Which share of Al replaced by Ga gives LiAlO2 (R3m) a volume per atom of 10.468 Å³, within 0.040 Å³? Runs with r2SCAN in the unnamed code settle it. The search is limited to 0, 33.3, 66.7 and 100 %, as runs at other settings are not possible.

At 0 % the result is 10.012 Å³. Starting at the extreme setting left a value that is too low. Every remaining setting lies on one side. The next run uses 66.7 % and gives 10.488 Å³. Close enough to the target. Search finished after two runs.